The question is at which biaxial strain in the (0001) plane the density of ZnO (wurtzite) reaches 5.734 g/cm³, within 0.009 g/cm³. I answer it with Tersoff calculations in LAMMPS 22 Jul 2025. I can run the calculations only at the following settings: -1, 0, +1 and +2 %.

Run 1 is at +1 %. It gives 5.672 g/cm³.

The result so far is too low. Since stretching a crystal usually lowers its density, I move to 0 %, which gives 5.730 g/cm³.

With this the target is met, and I close the search after two runs.